# Finding the share of S replaced by Te that gives SrS (rock salt) a desired entropy at 298 K

Using UPET with PET-OMAD-S, we looked for the share of S replaced by Te at which SrS (rock salt) attains an entropy at 298 K of 34.87 J/(K·mol of atoms), accepting results within 0.60 J/(K·mol of atoms). Runs are available at 0, 25, 50 and 100 % and at no other settings.

Beginning at 25 %, we find 38.63 J/(K·mol of atoms). The result is above the target, but from one run the direction to take is unclear. A run at 100 % gives 46.04 J/(K·mol of atoms).

The last step went the wrong way, so the next run is on the other side, at 0 %. It gives 34.46 J/(K·mol of atoms). The result falls within the tolerance, so this setting is the one we keep.